How the mean nearest-neighbour distance of In7Au4Bi (Amm2) depends on biaxial strain in the (100) plane

The target is a mean nearest-neighbour distance of 2.8962 Å for In7Au4Bi (Amm2), within 0.0004 Å. I varied the biaxial strain in the (100) plane and calculated each setting with PBE in GPAW 26.7.0. The settings available to me are 0, +0.8, +1.6 and +2.4 %, and nothing in between.

The first run, at +0.8 %, gives 2.8886 Å. The current value is too low. The relevant fact here is that stretching a crystal usually moves its atoms apart. Following it, the next setting is +2.4 %. That run gives 2.8960 Å. That is within the tolerance, so the search stops here.